The task is to find a crystal with an elastic constant C11 of 453 GPa, within 9 GPa, among 12 crystals that contain niobium. The elastic constant C11 of each candidate is computed separately with PET-OMat-S in UPET.

Values of formation energy for the candidates, known from earlier calculations, are given in the table.

```
candidate             formation energy (eV/atom)
HfTaNb4N6 (P3m1)                          -1.067
Ti2NbAl12Mo (P4/mmm)                      -0.378
NbWMo2Si2C2 (P3m1)                        -0.154
Nb2MoN3 (I4/mmm)                          -0.656
Ti2NbCN2 (I4/mmm)                         -1.304
NbMo2 (cubic Laves)                        0.115
HfNbMo2C2 (P3m1)                          -0.392
Ti2Nb4C3 (P-3m1)                          -0.554
NbAlCo2 (P4/mmm)                          -0.349
Zr3Hf2NbN6 (P3m1)                         -1.645
Ta2NbCN2 (P3m1)                           -0.920
ZrNbC2 (P-3m1)                            -0.727
```

In earlier results for crystals that contain niobium, crystals with a higher formation energy mostly have a lower elastic constant C11. This rule, which applies to crystals that contain niobium, directs the search.

A first calculation, for NbMo2, yields an elastic constant C11 of 246 GPa. The result falls short of the target. We therefore choose Ta2NbCN2, whose formation energy is lower (-0.920 eV/atom), and obtain 553 GPa. A straight line through the last two results puts the target at a formation energy of about -0.583 eV/atom. Of the remaining candidates, Ti2Nb4C3 comes nearest (-0.554 eV/atom). It gives 352 GPa. Drawing a straight line through the last two points gives a target formation energy of about -0.738 eV/atom. The candidate closest to this is ZrNbC2, with -0.727 eV/atom. It yields 458 GPa. This crystal is the one sought, and the search ends.